The question is which biaxial strain in the (001) plane brings the density of BaSrMo2O6 (P4/mmm) to 6.504 g/cm³, within 0.020 g/cm³. Calculations with PBE in CP2K answer it. The set of possible settings is limited to -3.6, -2.4, -1.2 and 0 %.

Starting at 0 % yields 6.404 g/cm³. So far the result is too low. Since stretching a crystal usually lowers its density, the next setting is −2.4 %. It gave 6.620 g/cm³. A straight line through the last two runs reaches the target near −1.1 %. The nearest available setting is −1.2 %. It gives 6.514 g/cm³. This meets the target of 6.504 g/cm³ within the tolerance. The search stops after three runs.